The target is a shortest interatomic distance of 2.285 Å for NaF (rock salt), within 0.010 Å. The setting to vary is the pressure. Each run uses PBEsol in the unnamed plane-wave code. We can run the calculation at -1, 0, 0.3 and 5 GPa only.

Start at 0 GPa. The result is 2.315 Å. At this point the value is too high. The next setting follows from a known fact: pressure usually brings the atoms closer together. So we take 0.3 GPa. This gives 2.310 Å. This moved toward the target, but not far enough. The next run is at 5 GPa. It gives 2.250 Å. No setting meets the target. The settings 0.3 GPa and 5 GPa are neighbours, and 2.285 Å lies between their results. Neither is close enough. The nearest is 0.3 GPa, which gives 2.310 Å. Linear interpolation puts the target at about 2.26 GPa.